The task is to find, among 13 crystals of space group Pmm2, a crystal with a mean nearest-neighbour distance of 2.59 Å to within 0.02 Å. Each candidate is calculated in turn with r2SCAN in VASP. The table below gives the known mean atomic mass of each candidate.

\begin{tabular}{lr}
\hline
candidate & mean atomic mass (u) \\
\hline
Ni4Si3Sn & 54.7 \\
AgPtW2 & 167.7 \\
Mg2Zn2Te3S & 74.3 \\
KLaTi2O6 & 37.0 \\
Mo2AsP & 74.4 \\
VWC2 & 64.7 \\
Al5Sb3Te3 & 80.3 \\
Ni3Cu3Sb2 & 76.3 \\
Mg8Te7Se & 72.9 \\
ZrNbW2N4 & 76.0 \\
CaSn2PbO6 & 58.1 \\
Ba2HgGeO5 & 69.8 \\
CuIrMo2 & 111.9 \\
\hline
\end{tabular}

Earlier results for crystals of space group Pmm2 show that those with a higher mean atomic mass mostly have a larger mean nearest-neighbour distance, and this guided the choice of candidates.

1. The search starts with VWC2, for which the mean nearest-neighbour distance is 2.15 Å.
2. The value falls short of the target, so the next candidate has a higher mean atomic mass. This is CuIrMo2, with 111.9 u, and it gives 2.69 Å.
3. The result is above the target, so Al5Sb3Te3, with a lower mean atomic mass of 80.3 u, is calculated next and gives 2.63 Å.
4. Since the result lies above the target, we turn to a crystal with a lower mean atomic mass, namely ZrNbW2N4 (76.0 u), which yields 2.18 Å.
5. With the result too low, the search moves to Ni3Cu3Sb2, whose mean atomic mass of 76.3 u is higher, and obtains 2.59 Å.

That places it within the tolerance, and the search concludes after five runs.